### Target mean nearest-neighbour distance of Mg6ZnO7 (R-3m) and the corresponding biaxial strain in the (10-10) plane

We require the biaxial strain in the (10-10) plane that brings the mean nearest-neighbour distance of Mg6ZnO7 (R-3m) to 2.0775 Å (tolerance 0.0020 Å). Runs were made with UPET at the PET-MAD-S 1.6 level. Only the settings -2.25, -1.5, -0.75 and 0 % are available for calculation.

At 0 % the result is 2.1027 Å.
The value so far is too high. Since stretching a crystal usually moves its atoms apart, the next setting is -0.75 %, on the side this indicates. It gives 2.0900 Å.
A straight line through the last two runs reaches the target at about -1.49 %. The nearest available setting is -1.5 %, which gives 2.0775 Å.
The value falls within tolerance, which concludes the search after three runs.

The following table summarises every run, in the sequence in which each was made.

\begin{tabular}{lr}
\hline
strain (\%) & mean nearest-neighbour distance (Å) \\
\hline
0 & 2.1027 \\
-0.75 & 2.0900 \\
-1.5 & 2.0775 \\
\hline
\end{tabular}